# Which of the crystals with the zinc-blende structure has the wanted band gap

The target is a band gap of 1.24 eV, within 0.20 eV, among 16 crystals with the zinc-blende structure. Each candidate's band gap is calculated in turn with PBE+D4 in the unnamed plane-wave code.

For every candidate, the mean atomic mass is known in advance:

```
candidate,mean atomic mass (u)
BeSe,44
InSb,118
GaP,50
BeS,21
CsI,130
ZnTe,96
KCl,37
InP,73
MgSe,52
GdO,87
ZnSe,72
GaAs,72
NaCl,29
MgO,20
KBr,60
AlN,20
```

The choice of candidates rests on earlier results for crystals with the zinc-blende structure: those with a higher mean atomic mass mostly have a smaller band gap.

1. First candidate: MgO, giving 3.59 eV.
2. Too high. I moved to a higher mean atomic mass with ZnSe (72 u), which gives 1.29 eV.

This is the crystal in question. The search is finished after two runs.